We need the thickness of a film with (11-20) faces that brings the mean nearest-neighbour distance of Ga2In2AsN3 (R3m) to 2.008 Å, within 0.002 Å. Runs are made with PBEsol in the unnamed code. We can run at 3.5, 5.3, 7.1 and 8.9 Å and at no other setting.

At 7.1 Å, the first calculation gives 2.014 Å. Too high. The direction is not yet known. A probe at 3.5 Å gives 1.968 Å. The target lies between the results at 3.5 Å and 7.1 Å. Next is 5.3 Å, between them. It gives 2.009 Å. That meets the target of 2.008 Å within the tolerance. No further runs are needed.